### Tuning the heat capacity at 300 K of ZnTe (zinc blende) by share of Te replaced by S

For ZnTe (zinc blende), the share of Te replaced by S is adjusted until the heat capacity at 300 K comes to 23.1 J/(K·mol of atoms), within 0.1 J/(K·mol of atoms). The heat capacity at 300 K is calculated with PET-OMAD-S in UPET. Runs are available only at 0, 25, 50, 75 and 100 %.

Starting at 100 %, the calculation gives 22.6 J/(K·mol of atoms). The starting setting was the most extreme one available. Its value fell short of the target. Settings on the far side do not exist, so the search moved the other way. With 50 %, the value is 23.6 J/(K·mol of atoms).

A straight line through the last two runs reaches the target at about 75 %. The nearest available setting is 75 %. It gives 23.1 J/(K·mol of atoms). This value lies close enough to the target of 23.1 J/(K·mol of atoms). The search is complete.

All runs are listed below in the order they were made.

```
share replaced (%),isobaric heat capacity at 300 K (J/(K·mol of atoms))
100,22.6
50,23.6
75,23.1
```